# Bulk modulus across crystals that contain indium: a screening study

This search covers 13 crystals that contain indium, and the aim is a bulk modulus of 141.4 GPa within 6.0 GPa. Candidates are calculated one by one with MACE-MPA-0 in MACE.

Listed below is the mean nearest-neighbour distance of every candidate, as obtained in earlier calculations.

| candidate | structure | mean nearest-neighbour distance (Å) |
|---|---|---|
| InAg7O4 | C2/m | 2.106 |
| Ga3InSb2P2 | Pm | 2.501 |
| In3Pd8Sn | P-6m2 | 2.713 |
| YAl4In3O12 | R3 | 1.990 |
| Ti4AlInC2 | P-6m2 | 2.326 |
| In2Ni3Bi2 | C2/m | 2.656 |
| Ga2In5N7 | R3m | 2.085 |
| MgIn2SnO6 | P-6m2 | 2.065 |
| In2Au2SnSb | P-4m2 | 2.922 |
| InB5N6 | Cm | 1.558 |
| InCo4AuSe8 | F-43m | 2.437 |
| Li2GaInS4 | I-4 | 2.370 |
| In2WB2 | Imm2 | 2.063 |

In earlier results for crystals that contain indium, the bulk modulus is mostly lower where the mean nearest-neighbour distance is larger. This is used to choose the next candidate. For InB5N6, the first candidate, the bulk modulus comes out as 180.3 GPa. With the result too high, YAl4In3O12 is chosen for its larger mean nearest-neighbour distance of 1.990 Å. It yields 181.6 GPa. The result for YAl4In3O12 moved away from the target, against the rule of thumb, so the mean nearest-neighbour distance is not all that counts. The search continues. With the result too high, Ti4AlInC2 is chosen for its larger mean nearest-neighbour distance of 2.326 Å. It yields 140.0 GPa. Thus the crystal being looked for is found after three runs.